Calculations with PBE in VASP are used to find, among 9 crystals of two elements, one whose density is 3.50 g/cm³ within 0.20 g/cm³. Candidates are taken one at a time. Each candidate is listed below together with its mean atomic mass, which is already known.

| candidate | mean atomic mass (u) |
|---|---|
| W2Mo (I4/mmm) | 154.54 |
| FeAg3 (Cu3Au type) | 94.86 |
| CoCu (C2/m) | 61.24 |
| Mg7Hf (Fm-3m) | 43.58 |
| PdSb (P6_3/mmc) | 114.09 |
| HfAl3 (I4/mmm) | 64.86 |
| TiAl2 (Immm) | 33.94 |
| CoB (Cmcm) | 34.87 |
| MgNb (CsCl type) | 58.61 |

Previous work on crystals of two elements shows that a higher mean atomic mass usually goes with a higher density. Within crystals of two elements, this serves as a guide when choosing which candidate to calculate.

Beginning with W2Mo, the result is 15.99 g/cm³. This is too high, so the next candidate has a lower mean atomic mass: CoB, with 34.87 u. It gives 7.42 g/cm³. Too high, so the search moves to a lower mean atomic mass. TiAl2, at 33.94 u, yields 3.44 g/cm³. This crystal matches the target within the tolerance and is the one sought.